At which share of P replaced by As does the formation energy of MgGeP2 (I-42d) reach −0.318 eV/atom, within 0.003 eV/atom? We answer this with PBE calculations in GPAW. Runs are only possible at the settings 0, 25, 50, 75 and 100 %.

We start at 50 % and obtain −0.301 eV/atom. Too high, but one run alone gives no direction. A second run at 0 % gives −0.337 eV/atom. A straight line through the two latest runs hits the target near 26 %, so the next run is at 25 %. It gives −0.319 eV/atom. This meets the target of −0.318 eV/atom within tolerance, and the search ends after three runs in total.